## Search for the biaxial strain in the (001) plane that sets the mean nearest-neighbour distance of Co2NiRu2Si10 (Cm)

At what biaxial strain in the (001) plane does the mean nearest-neighbour distance of Co2NiRu2Si10 (Cm) reach 2.3519 Å, within 0.0010 Å? Calculations with MACE-MPA-0 in MACE are used to answer this. Calculations are available only at 0, +1, +2 and +3 %.

A first calculation at 0 % gives 2.3435 Å.
So far the value is too low. The next setting, +2 %, is chosen on the side indicated by the fact that stretching a crystal usually moves its atoms apart, and it gives 2.3587 Å.
Drawing a straight line through the last two results gives about +1.1 % for the target. We use +1 %, the nearest available setting, and obtain 2.3516 Å.
This run is within the tolerance, and the search concludes after three runs.